**Strain along [100] under uniaxial stress as a control of the band gap in Si5Ge3 (Cm)**

At which strain along [100] under uniaxial stress does the band gap of Si5Ge3 (Cm) come to 0.55 eV, within 0.01 eV? We answer this with PBE calculations in CP2K 2026.2. Structural relaxation had been carried out with PBEsol before the present calculations. Calculations are available only at 0, +1, +2 and +3 %.

We begin at 0 %, which gives 0.59 eV. The first run sat at the edge of the available settings and exceeded the target. The search therefore moved inward to +2 %, where the result was 0.46 eV. A straight line through the last two runs reaches the target at about +0.6 %. The nearest available setting, +1 %, gives 0.53 eV. Neither 0 % nor +1 % reaches 0.55 eV within the tolerance, although the two neighbouring settings bracket it. A linear fit through both results gives about +0.7 %. The best available setting is +1 %, with 0.53 eV.

In order of execution, the runs are as follows.

<table>
<tr><th>strain (%)</th><th>band gap (eV)</th></tr>
<tr><td>0</td><td>0.59</td></tr>
<tr><td>2</td><td>0.46</td></tr>
<tr><td>1</td><td>0.53</td></tr>
</table>